Searching among point defects in crystals that contain oxygen for a crystal with a chosen maximum gap near the Fermi level

The aim is to find which of 16 point defects in crystals that contain oxygen has a maximum gap near the Fermi level of 1.164 eV, within 0.100 eV, calculating one candidate at a time with PBE in Quantum ESPRESSO 7.5.

Earlier calculations already provide distance to the site's neighbours for all candidates, summarised in this table.

```
candidate	crystal structure	defect	mean distance to neighbours (Å)
ScInO3	R32	Hg-doped, cell of 40 atoms	2.35
Cu2S3O12	R-3	Cd-doped, cell of 34 atoms	2.30
ZrHfO4	P-4m2	Sc-doped, cell of 24 atoms	2.09
SnPb2O4	P4_2/mbc	Ta-doped, cell of 28 atoms	2.03
NaLiTa2O6	R3	Pb-doped, cell of 40 atoms	2.60
TaNbO5	Pmc2_1	5% N	2.01
Sr3Ti2O7	I4/mmm	14.3% N	2.02
Ca2WMoO8	I-4	Zn-doped, cell of 24 atoms	2.49
ZrTi3O8	C222	Hf-doped, cell of 36 atoms	2.08
NaAlO2	R-3m	Pb-doped, +1.2% biaxial strain in the (0001) plane, cell of 28 atoms	2.25
Ba2LaNbO6	C2/m	8.33% F	2.35
SrZrO3	Pnma	25% Na	2.82
Sr2HfTiO6	I4/m	Pb-doped, cell of 30 atoms	2.88
SrTiO3	Imma	8.33% F	2.15
Ba2ZrHfO6	Fm-3m	25% V	2.03
MgZnO2	R-3m	N-doped, cell of 28 atoms	2.14
```

Among point defects in crystals that contain oxygen, a larger distance to the site's neighbours has mostly gone with a larger maximum gap near the Fermi level in earlier results, and the choice here follows this. Starting with Hg-doped ScInO3, the calculation gives 2.204 eV. Too high. Next is Hf-doped ZrTi3O8, whose distance to the site's neighbours of 2.08 Å is smaller, with a result of 2.481 eV. The result for Hf-doped ZrTi3O8 moved away from the target, against the rule of thumb, so distance to the site's neighbours is not all that counts. The search goes on. Since the result is above the target, TaNbO5 with 5% N is chosen next for its smaller distance to the site's neighbours of 2.01 Å. Its result is 1.198 eV. With this result the crystal that was looked for has been found.